### Search among crystals of space group P-3m1 that contain selenium for a set mean nearest-neighbour distance

This entry records a search among 11 crystals of space group P-3m1 that contain selenium for one with a mean nearest-neighbour distance of 3.18 Å, within 0.02 Å. Candidates are calculated one after another with PBEsol, using Quantum ESPRESSO 7.5. The mean atomic mass of each candidate is already known and is listed below.

```
candidate   mean atomic mass (u)
Cd3Te2Se                     112
Pb6Te5Se                     163
Pb6SeS5                      124
GeSn2Te2Se                   107
Ca6SeSO4                      35
CoNiSe2                       69
CdPb2Se3                     127
Zn3Te2Se                      88
Zn6SeSO4                      47
Ca3SeS2                       44
Hg3Te2Se                     156
```

Candidates are picked using a trend seen in earlier results for crystals of space group P-3m1 that contain selenium, where a higher mean atomic mass mostly goes with a larger mean nearest-neighbour distance.

The search starts with Zn3Te2Se, which gives 2.73 Å. Since this lies below the target, the next candidate is Hg3Te2Se, with a higher mean atomic mass of 156 u. It gives 2.92 Å. The result falls short of the target, so a crystal with a higher mean atomic mass is needed. Pb6Te5Se, with 163 u, gives 3.18 Å. This is the crystal that matches 3.18 Å, so the search finishes here.